For 9 crystals that contain lanthanum, PET-OMat-S calculations in UPET determine the bulk modulus one crystal at a time until one matches 123 GPa within 3 GPa.

Earlier calculations supply these values of the volume per atom for the candidates:

| candidate | structure | volume per atom (Å³) |
|---|---|---|
| NaLaSn2S6 | P4/mmm | 25.27 |
| CsLaSn2S6 | P4/mmm | 25.90 |
| LaAl2BiO6 | R3 | 11.20 |
| ThLa2Cd3Ir3 | Amm2 | 23.24 |
| LaC2 | I4/mmm | 17.10 |
| LaCu3Sn2 | P6/mmm | 20.23 |
| LaGdCo4 | F-43m | 15.71 |
| LaCrFeO4 | R3m | 14.26 |
| La2Zn3NiPd3Ge3 | P3m1 | 18.38 |

For crystals that contain lanthanum, earlier results link a larger volume per atom to a lower bulk modulus in most cases, and the choice of the next candidate follows this trend.

1. For La2Zn3NiPd3Ge3, the first candidate, the calculation yields 91 GPa.
2. Since the value is too low, we move to a smaller volume per atom and calculate LaCrFeO4 (14.26 Å³), which yields 128 GPa.
3. From a straight line through the last two points, the target lies at a volume per atom near 14.82 Å³. The nearest remaining crystal, LaGdCo4 at 15.71 Å³, returns 94 GPa.

After three runs, the search stops with no crystal found. The results and the search rule place the volume per atom of the wanted crystal between 14.26 Å³ and 15.71 Å³. No untried candidate lies in this interval. The nearest value comes from LaCrFeO4, with 128 GPa.